Among 9 crystals of three elements, we want the one whose band gap lies within 0.10 eV of 2.34 eV. We calculate the band gap for one candidate at a time with PW91, using GPAW 26.7.0. Before these calculations, all structures had been relaxed with PBE.

Each candidate's mean atomic mass is known beforehand and appears in the table below.

| candidate | structure | mean atomic mass (u) |
|---|---|---|
| MgTiO3 | R3m | 24.0 |
| Mg3PbF8 | Cmmm | 36.0 |
| Zn5Hg3S8 | P3m1 | 74.1 |
| Fe4Co3Ni | P4/mmm | 57.4 |
| BaGa4Cu3 | P4/mmm | 75.9 |
| BaTiTe3 | P6_3/mmc | 113.6 |
| ZrTiC2 | Pmmn | 40.8 |
| ZrTiSe4 | P2_1/m | 75.8 |
| Si2CO6 | C222 | 18.2 |

For crystals of three elements, previous results indicate that the band gap mostly falls as the mean atomic mass rises: a higher mean atomic mass tends to mean a smaller band gap. The choice of candidate follows this trend. We start with Si2CO6. It gives 6.00 eV. To bring the value down toward the target, we try a higher mean atomic mass. Zn5Hg3S8, at 74.1 u, gives 0.50 eV. According to a straight line through the two most recent results, the target corresponds to a mean atomic mass of about 55.4 u. The candidate closest to this value is Fe4Co3Ni, with 57.4 u, and it produces 0.00 eV. Fe4Co3Ni did not follow the rule of thumb and moved the result away from the target. We continue, keeping in mind that mean atomic mass is not the whole story. Since the value is too low, the next choice is MgTiO3, whose mean atomic mass of 24.0 u is lower. It yields 2.38 eV. This crystal falls within the tolerance of the target, so the search ends with it.